Using GLLB-SC in GPAW, I calculate the effective electron mass of 14 crystals that contain tin one at a time until one gives 0.23 mₑ within 0.02 mₑ. The geometries used here had been relaxed with PBEsol in advance. The table gives the minimum direct gap of each candidate, taken from earlier calculations.

<table>
<tr><th>candidate</th><th>minimum direct gap (eV)</th></tr>
<tr><td>Ba2TiSnO6 (Amm2)</td><td>4.66</td></tr>
<tr><td>Si2SnO6 (C2)</td><td>6.60</td></tr>
<tr><td>SnO2 (Pbcn)</td><td>3.42</td></tr>
<tr><td>HfSn3Se2S6 (Cm)</td><td>1.19</td></tr>
<tr><td>SiGe3Sn2N8 (Cm)</td><td>2.21</td></tr>
<tr><td>SnPb2TeSe2 (I4mm)</td><td>0.45</td></tr>
<tr><td>Cs4TiSnCl12 (P4/mmm)</td><td>4.12</td></tr>
<tr><td>Ge2SnN4 (R3m)</td><td>1.98</td></tr>
<tr><td>Si2SnO6 (C222)</td><td>6.40</td></tr>
<tr><td>GeSn2N4 (Pm)</td><td>1.67</td></tr>
<tr><td>Si3SnSe8 (P-4)</td><td>2.83</td></tr>
<tr><td>CdHgSnTe4 (I-4)</td><td>0.50</td></tr>
<tr><td>MgHgSnSe2S2 (C2)</td><td>2.52</td></tr>
<tr><td>Si5SnC6 (Cm)</td><td>2.19</td></tr>
</table>

Earlier results for crystals that contain tin show that those with a larger minimum direct gap mostly have a larger effective electron mass. I used this to choose among the candidates.

For Si3SnSe8, the first candidate, I get 0.48 mₑ.

Too high, so next comes MgHgSnSe2S2 with a smaller minimum direct gap of 2.52 eV, giving 0.24 mₑ.

It matches the target of 0.23 mₑ, so the search ends with this crystal.